### Search over pressure for a wanted minimum direct gap of HfO2 (P2_1/c)

The minimum direct gap of HfO2 (P2_1/c) is to reach 7.164 eV within 0.020 eV. The pressure needed is found by calculations with GLLB-SC in GPAW. Crystal structures relaxed with PBEsol before these calculations. Only the settings 0, 3, 6 and 9 GPa are available for runs.

Run 1 at 0 GPa: 7.071 eV.
3 GPa is tried next, as the first run, made at the outermost setting, came out too low and left settings on one side only. Result: 7.155 eV.
That matches 7.164 eV within tolerance, and the search stops here, after two runs.